## Rb2S (antifluorite): the pressure that gives a wanted maximum zone-centre phonon frequency without LO shift

At which pressure does the maximum zone-centre phonon frequency without LO shift of Rb2S (antifluorite) reach 174 cm⁻¹, within 4 cm⁻¹? Calculations with PBEsol in Quantum ESPRESSO answer this. Runs are available only at 0, 2, 4, 6 and 8 GPa.

The run at 8 GPa comes first and gives 231 cm⁻¹. Since the first run was already at an end of the range and came out too high, all remaining settings lie on one side. 6 GPa is next and gives 215 cm⁻¹. A straight line through the last two runs reaches the target near 0.9 GPa. The nearest available setting, 0 GPa, gives 146 cm⁻¹. A linear estimate from the last two runs puts the target at about 2.4 GPa, so we run the closest setting, 2 GPa, and get 174 cm⁻¹. The result is within tolerance, which ends the search after four runs.